Search over biaxial strain in the (0001) plane for the volume per atom of Ba2SrZr2SnO9 (P3m1)

Calculations with MACE-MPA-0 in MACE 0.3.16 were used to find the biaxial strain in the (0001) plane at which the volume per atom of Ba2SrZr2SnO9 (P3m1) came to 14.91 Å³, to within 0.04 Å³. Runs were available for -2, -1, 0, +1 and +2 %, and only for these.

At -2 %, the starting point, the result was 14.55 Å³. -1 % was run next and gave 14.72 Å³. It lay on the side indicated by physics, since stretching a crystal usually gives it more volume and the value so far had been too low.

The straight line through the last two points crossed the target at about +0.1 %. At 0 %, the nearest setting, the result was 14.91 Å³. The search ended here, since the result was within the tolerance.